Finding the biaxial strain in the (001) plane that gives Be2C (antifluorite) the wanted strain normal to the plane

Calculations with Quantum ESPRESSO at the PBEsol level are employed to determine the biaxial strain in the (001) plane at which the strain normal to the plane of Be2C (antifluorite) equals 0.06 % within 0.01 %. Only the settings -1.6, -0.8, +0.8 and +1.6 % are accessible to the calculations, which restricts the comparison to these points.

At -1.6 %, the initial calculation yields 0.12 %. The result so far was too high, and since a crystal that is stretched in a plane usually gets thinner across it, the next run used +0.8 %, which gave -0.05 %. A straight line through the last two runs reaches the target at about -0.75 %, and the nearest available setting, -0.8 %, gives 0.06 %. This lies within the tolerance, and the search ended there.